Which of the crystals that contain boron has the wanted band gap?

Which of 14 crystals that contain boron has a band gap of 2.4 eV, within 0.1 eV? The band gap is calculated with PBE in GPAW, one candidate at a time. The crystal structures were relaxed beforehand with rev-vdW-DF2, a different method from the one used for these values.

The mean atomic mass of each candidate is already known and is listed below:

```
candidate          mean atomic mass (u)
B7SbN8 (Amm2)                      19.3
BN (P-6m2)                         12.4
AlBN2 (Pmma)                       16.5
AlBN2 (P-62m)                      16.5
B2SeC (R3m)                        28.2
AlB7N8 (Amm2)                      13.4
B2CO (P3m1)                        12.4
InBN2 (P-6m2)                      38.4
GaInB2N4 (P3m1)                    32.8
B2SbN (P-6m2)                      39.3
AlB3N4 (Pmm2)                      14.4
Al3GaB2N6 (Cm)                     21.4
ScBN2 (P-3m1)                      20.9
GaB5Sb3N3 (P-6m2)                  44.3
```

Among crystals that contain boron, earlier results show that a higher mean atomic mass mostly goes with a smaller band gap. We use this to choose the next candidate.

The first candidate is B7SbN8, with a band gap of 0.0 eV.

Since the result is too low, we pick a crystal with a lower mean atomic mass, namely BN (12.4 u), and get 4.3 eV.

Drawing a straight line through the last two results gives a mean atomic mass of about 15.4 u. The closest remaining candidate is AlB3N4, at 14.4 u, which gives 2.6 eV.

The result is too high, so the search moves to a higher mean atomic mass. For AlBN2 (Pmma), with 16.5 u, the value is 2.4 eV.

This crystal matches the target of 2.4 eV within the tolerance, so it is the one we were looking for.